The task is to find the strain along [100] under uniaxial stress that brings the transverse strain of BaSrTi2O6 (Pm) to -0.8 %, within 0.1 %. Calculations with PET-OMAD-S in UPET 0.3.1 answer it. At present the workflow accepts just the settings -3, -1.5, +1.5 and +3 %.

The first run, at -3 %, gives 1.2 %.

The current value is too high, and a crystal that is stretched in one direction usually shrinks across it. The next run therefore uses -1.5 % and returns 0.6 %.

By a linear estimate, the target lies at about +2.0 %. The run at +1.5 %, the nearest available setting, gives -0.5 %.

A linear estimate from the last two runs puts the target near +2.3 %. We run the nearest available setting, +3 %, and get -0.9 %.

The value is close enough to -0.8 %, so no further runs follow.